This search examines 12 films with (001) faces for a surface energy of 0.6 J/m², with a tolerance of 0.1 J/m². Each candidate is calculated individually with rigid-ion Morse, using LAMMPS. The table below lists the mean nearest-neighbour distance of the candidates, taken from earlier calculations.

```
candidate      crystal structure    film  mean nearest-neighbour distance (Å)
GeSnO4(001)               P2_1/c   5.1 Å                                 1.84
Li2O(001)                   Pnma   5.8 Å                                 1.93
Al2Si2O7(001)               C2/c   8.8 Å                                 1.61
CaO(001)               rock salt  19.4 Å                                 2.39
LiAlO2(001)             P4_12_12   4.7 Å                                 1.72
TiSiO4(001)                 P2/c   6.7 Å                                 1.76
SnO2(001)                  Fd-3m   8.9 Å                                 2.02
MgO(001)               rock salt   4.2 Å                                 2.12
MgSnO3(001)                 C2/m   6.0 Å                                 1.98
MgZr2O5(001)                Cmcm   5.2 Å                                 2.00
Ba2SnO4(001)              I4/mmm  13.2 Å                                 2.27
TiO2(001)               I4_1/amd   9.7 Å                                 1.92
```

For films with (001) faces, earlier results indicate that the surface energy is mostly lower where the mean nearest-neighbour distance is larger. This trend is used to choose the next candidate.

1. TiO2(001) is calculated first. Its surface energy is 1.3 J/m².
2. As the result exceeds the target, the next candidate should have a larger mean nearest-neighbour distance. MgO(001), at 2.12 Å, is chosen and yields 1.1 J/m².
3. The value is above the target. A larger mean nearest-neighbour distance is therefore sought, and Ba2SnO4(001) (2.27 Å) is calculated next, giving 0.6 J/m².

This crystal therefore meets the target of 0.6 J/m², and the search concludes after three runs.